# A crystal with a target mean nearest-neighbour distance among crystals of space group Pm-3n

The question is which of 10 crystals of space group Pm-3n has a mean nearest-neighbour distance within 0.020 Å of 2.334 Å. Calculations with SevenNet-0 in SevenNet are made for one candidate after another. The table below gives the known mean atomic mass for every candidate.

| candidate | mean atomic mass (u) |
|---|---|
| Mn3Ga | 58.6 |
| Zr3Tl | 119.5 |
| Nb3In | 98.4 |
| Pt3O4 | 92.7 |
| Nb3Sb | 100.1 |
| V3Sn | 67.9 |
| VPb3 | 168.1 |
| Zr3Hg | 118.6 |
| Nb3Rh | 95.4 |
| V3Pt | 87.0 |

Within crystals of space group Pm-3n, earlier results show a trend. Those whose mean atomic mass is higher mostly have a mean nearest-neighbour distance that is larger. This trend guides which candidate is taken next. Nb3Sb is calculated first. The result is 2.735 Å. Since the result is too high, Mn3Ga is chosen next for its lower mean atomic mass of 58.6 u. It yields 2.334 Å. With this result, the target of 2.334 Å is met within the tolerance. The crystal sought has thus been found.